# Finding the pressure that gives Sc2AlInO6 (R3) a chosen band gap

Here we want to know what pressure brings the band gap of Sc2AlInO6 (R3) to 3.82 eV, within a tolerance of 0.01 eV. Each step is a calculation with PBEsol using Quantum ESPRESSO. Before you choose, check which settings are available. The calculations exist only for 0, 2, 4 and 6 GPa.

As a first run, we take 4 GPa. This gives 3.98 eV.

Since the result is too high and a single run cannot show the direction, we try 0 GPa next, which gives 3.82 eV.

We are now within the tolerance, which ends the search after two runs.